## Searching crystals of four elements for a target Young's modulus

Using PET-MAD-S 1.6+D3(BJ) in UPET 0.3.1, we calculated the Young's modulus for one candidate at a time in order to find which of 11 crystals of four elements reaches 63.97 GPa within 10.00 GPa.

The mean nearest-neighbour distance of each candidate, as obtained in earlier calculations, appears in the table below.

| candidate | structure | mean nearest-neighbour distance (Å) |
|---|---|---|
| ZrSn3Se7S | Cm | 2.6610 |
| GaIn3Se3S | P3m1 | 2.5705 |
| In6Sb2As3P | Pmm2 | 2.6602 |
| Al3Ga3WO12 | R3 | 1.8817 |
| Ti2BrN2Cl | Pmm2 | 2.1723 |
| Sb4Te2Se3S | Cm | 2.7912 |
| Cd2Hg2Te3Se | Cm | 2.7452 |
| AlPSe2S2 | P-4 | 2.1486 |
| PtSnSe2S2 | C2/m | 2.4810 |
| SiGeSn2O8 | Cmmm | 1.8553 |
| Al2BAsP2 | I-4m2 | 2.2272 |

The selection relied on a trend seen in earlier results for crystals of four elements, in which a larger mean nearest-neighbour distance usually accompanies a lower Young's modulus.

The first candidate, ZrSn3Se7S, gave a Young's modulus of 48.04 GPa. To raise the value, a candidate with a smaller mean nearest-neighbour distance was selected. GaIn3Se3S, with 2.5705 Å, gave 43.18 GPa. GaIn3Se3S did not follow the expected trend and moved the result away from the target. Since the mean nearest-neighbour distance evidently does not account for everything, further candidates were calculated. With the result below the target, the search moved to PtSnSe2S2, whose mean nearest-neighbour distance is smaller at 2.4810 Å, and obtained 62.17 GPa. This crystal thus satisfies the target of 63.97 GPa and concludes the search.